The aim was to find, among 11 crystals of three elements, a crystal whose formation energy is −2.2024 eV/atom to within 0.0800 eV/atom. Each candidate was calculated separately using PBEsol in VASP.

The mean nearest-neighbour distance of each candidate is known from earlier calculations and is listed below.

\begin{tabular}{lrr}
\hline
candidate & structure & mean nearest-neighbour distance (Å) \\
\hline
Ni4Ag5Sn3 & P3m1 & 2.621 \\
Ru2SiPb & P2\_1 & 2.463 \\
Hf4CN2 & Cmme & 2.220 \\
Ga2FeCo & P4/mmm & 2.462 \\
GaPO4 & P3\_121 & 1.588 \\
AgSbTe2 & R-3m & 2.965 \\
ScHf3N4 & Pm-3m & 2.240 \\
Zr2TiN3 & Immm & 2.198 \\
HfAl2Pt & Pmc2\_1 & 2.702 \\
LiNi2Si & Heusler & 2.373 \\
MoPbS4 & Cmmm & 2.418 \\
\hline
\end{tabular}

For crystals of three elements, previous results indicate that the mean nearest-neighbour distance and the formation energy tend to rise together: where the mean nearest-neighbour distance is larger, the formation energy is mostly higher as well. This informs the order of candidates. For the first candidate, HfAl2Pt, the formation energy comes out as −0.5420 eV/atom. The value is too high. Moving to a smaller mean nearest-neighbour distance, the next candidate was Zr2TiN3, with 2.198 Å, and it gave −1.9121 eV/atom. Since the result is above the target, I chose a crystal with a smaller mean nearest-neighbour distance, namely GaPO4 (1.588 Å), which gave −2.2088 eV/atom. That matches the target of −2.2024 eV/atom, so this crystal is the one looked for.